For AlIn6As7 (Cm), the goal is a uniaxial stress of -0.7 GPa, with a tolerance of 0.1 GPa. The setting to vary is the strain along [100] under uniaxial stress, and each run is a PBEsol calculation in the unnamed plane-wave code. The available runs cover -1.6, -0.8, +0.8 and +1.6 % and nothing in between.

A first run at +0.8 % returns 0.4 GPa.

The value so far is too high. Since more stretching needs more tensile stress, the next setting to try is -1.6 %, which gives -0.7 GPa.

At -1.6 %, with -0.7 GPa, the target of -0.7 GPa is met. The search took two runs.